### The shear strain between [110] and [001] needed for a given minimum direct gap of ZnTe (zinc blende)

For ZnTe (zinc blende), the question is which shear strain between [110] and [001] gives a minimum direct gap of 1.75 eV, with a tolerance of 0.01 eV. The runs use DD-PBE0 in VASP 6.6.1. Before these calculations, the structures were relaxed with a different method, HSE06. Calculations are available only at 0, +1.12, +2.25 and +3.38 %.

Starting at 0 %, the result is 1.83 eV. At the first setting, which lies at the edge of the range, the value was too high. The search continues on the only side left, with +2.25 %, and the result is 1.75 eV. That is close enough to the target of 1.75 eV, and the search stops here.